The lattice parameter c of LaGa2Ni (Cmmm) depends on the pressure, and PBEsol runs in SIESTA are used to find where it reaches 4.073 Å, within 0.008 Å. Calculations can be performed at 0, 3, 6, 9 and 12 GPa only.

At 9 GPa, the first run yields 4.051 Å. The current value is too low. Since pressure usually shortens the lattice parameters, the next run uses 3 GPa, which gives 4.133 Å. The linear estimate from the last two runs is about 7.4 GPa. The run at 6 GPa, the closest available setting, gives 4.093 Å. Between 6 GPa and 9 GPa the result passes the target of 4.073 Å, but both values stay outside the tolerance and no further setting is available. The best result is 4.093 Å, at 6 GPa. A straight line through the two results reaches the target at about 7.4 GPa.